The aim is to find the biaxial strain in the (0001) plane at which the volume per atom of Ta3NbV2N6 (P321) reaches 11.039 Å³, to within 0.030 Å³. Calculations with PET-OMat-S in UPET are used for this. The choice of setting is confined to -1.6, -0.8, 0, +0.8 and +1.6 %.

A first run at 0 % yields 10.858 Å³. The value so far is too low. Since stretching a crystal usually gives it more volume, the next setting is +1.6 %, which gives 11.117 Å³. A linear estimate from the last two runs puts the target near +1.12 %. The closest setting available, +0.8 %, gives 10.987 Å³. Between +0.8 % and +1.6 % the result crosses 11.039 Å³, but no available setting gets close enough. The nearer of the two is +0.8 % (10.987 Å³). A straight-line estimate places the target at about +1.12 %.